At which biaxial strain in the (001) plane does the minimum direct gap of SiC3 (P-4m2) reach 1.627 eV, within 0.010 eV? We answer this with PBEsol calculations in VASP. Calculations are available only at -2, -1, 0, +1 and +2 %.

Starting at +2 % gives 1.529 eV. The first run, at an extreme setting, gave a value too low, so only settings on one side remain. +1 % is next and gives 1.577 eV.

A straight line through the last two runs reaches the target at about 0.0 %. The nearest available setting, 0 %, gives 1.631 eV. The result lies within tolerance, so the search stops after three runs.